The question was at which share of Si replaced by Ge the lattice parameter b of Si3SnO8 (Pmmm) reaches 6.418 Å, to within 0.010 Å. I've tried to answer it with MACE-MPA-0 calculations in MACE. The calculations can only be run at 0, 33.3, 66.7 and 100 %.

A first calculation at 33.3 % came out at 6.351 Å. That is below the target. To see which way the value moves, a second run was needed, and at 100 % it gave 6.458 Å.

Drawing a straight line through the last two results gives about 75 % for the target. The closest setting I could use was 66.7 %, and there the result was 6.414 Å. That falls within the tolerance, so no further runs were needed.

I've listed every run below in the order it was carried out.

```
share replaced (%)  b (Å)
33.3                6.351
100                 6.458
66.7                6.414
```